The question was which strain along [0001] under uniaxial stress brings the mean nearest-neighbour distance of YCr6Ge6 (P6/mmm) to 2.551 Å, give or take 0.001 Å. I answered it with PBEsol runs in VASP 6.6.1. Keep in mind that the settings are limited to -0.5, 0, +0.5 and +1 %.

At 0 %, the result was 2.545 Å. We are too low at this point. It is known that stretching a crystal usually moves its atoms apart. That points to +0.5 %, which gives 2.551 Å. This lies within the tolerance of the target. The search took two runs.